It was to be found which of 13 crystals of space group F222 reaches a minimum optical phonon frequency of 120 cm⁻¹, within 4 cm⁻¹. For this, the candidates were calculated one at a time with MACE-MPA-0, using MACE 0.3.16. The table below gives the bulk modulus for each candidate, as obtained in earlier calculations.

```
candidate   bulk modulus (GPa)
TiWSi4                  214.94
ScVSi4                  140.95
ScVGe4                  118.51
Si3GeSn2                 71.48
ZrWSi4                  175.38
HfWSi4                  186.85
TiNbSi2Ge2              171.93
TiNbSi4                 182.79
HfMoSi4                 186.10
SrYCo4C4                182.85
ZrMoSi4                 179.06
VWSi4                   245.18
VMoSi4                  217.27
```

The candidates were chosen with the help of earlier results for crystals of space group F222, in which a higher bulk modulus mostly goes together with a higher minimum optical phonon frequency.

First, Si3GeSn2 was calculated, with a result of 35 cm⁻¹. To bring the result up, ZrWSi4 was taken next, as its bulk modulus of 175.38 GPa is higher. It gave 117 cm⁻¹. This crystal is therefore the one that was looked for, and the search was ended there.